The question addressed here is which of 10 crystals of space group I4/mmm reaches a formation energy of -1.79 eV/atom, with a tolerance of 0.07 eV/atom. It is answered by calculating the formation energy with revPBE in SIESTA 5.4.2, candidate by candidate.

Previous calculations give the following values of the volume per atom for the candidates.

```
candidate,volume per atom (Å³)
Sc4AlN5,11.17
W3Mo2,16.22
BaRu2P2,20.51
ZrCo2Si2,13.79
BaRu2Bi2,27.51
HfAu2,18.96
BaRu2As2,22.38
Pt2Si,16.08
Sr3Hf2O7,15.30
InSn3,29.25
```

For crystals of space group I4/mmm, previous results show a tendency for the formation energy to be higher where the volume per atom is larger. This is used to guide the search.

1. For the first candidate, BaRu2Bi2, the calculation yields -0.04 eV/atom.
2. That is too high, so the next candidate has a smaller volume per atom: W3Mo2, at 16.22 Å³. It gives 0.00 eV/atom.
3. With W3Mo2, the value departs from the target rather than approaching it, so the volume per atom cannot be the sole guide. The search is continued. With the value too high, Sc4AlN5 is chosen next for its smaller volume per atom of 11.17 Å³. The calculation returns -1.77 eV/atom.

The deviation from the target is within the tolerance, which identifies this crystal as the one sought.